At which strain along [010] under uniaxial stress does the uniaxial stress of TaW2Mo (P2/m) come to 2.95 GPa, within 0.60 GPa? We answered this with PBEsol calculations in Quantum ESPRESSO 7.5. Only -2, -1, +1 and +2 % are available as settings for the runs.

The run at +2 % gives 6.23 GPa. The current result is too high. Because more stretching needs more tensile stress, the search moved to -1 %, which gave -3.24 GPa. A straight line through the last two runs reaches the target at about +1.0 %. The nearest available setting is +1 %, which gives 3.08 GPa. This is within the tolerance, and the search ends.